Calculations with PW91 in GPAW were made for one candidate after another, to find among 8 crystals that contain indium one with a band gap of 0.338 eV within 0.040 eV. The geometries used here came from an earlier relaxation with PBEsol.

The candidates and their known values of mean atomic mass were as follows.

| candidate | structure | mean atomic mass (u) |
|---|---|---|
| AlIn2Sb2P | Cm | 89 |
| GaIn2As2N | Imm2 | 77 |
| Al6Ga4InBSb12 | Cm | 84 |
| In2TeO2 | I4/mmm | 78 |
| In2O3 | R-3c | 56 |
| GaInBiSb | R3m | 129 |
| In2CuAgCl8 | P-4 | 57 |
| AlInAsP | Pm | 62 |

For crystals that contain indium, earlier results showed that the band gap was mostly smaller where the mean atomic mass was higher. The search made use of this.

1. The first candidate, In2O3, gave a band gap of 1.200 eV.
2. The value lay above the target. AlIn2Sb2P, with a higher mean atomic mass of 89 u, was calculated next and gave 0.278 eV.
3. The linear estimate from the last two results pointed to a mean atomic mass of about 87 u, and Al6Ga4InBSb12, whose mean atomic mass was 84 u, came closest of the remaining crystals. It gave 0.685 eV.

After three runs, the search was closed with no crystal found. The guiding rule and the earlier results placed the mean atomic mass of the wanted crystal between 84 u and 89 u. No candidate left to try lay in this interval. The nearest value obtained was 0.278 eV, for AlIn2Sb2P.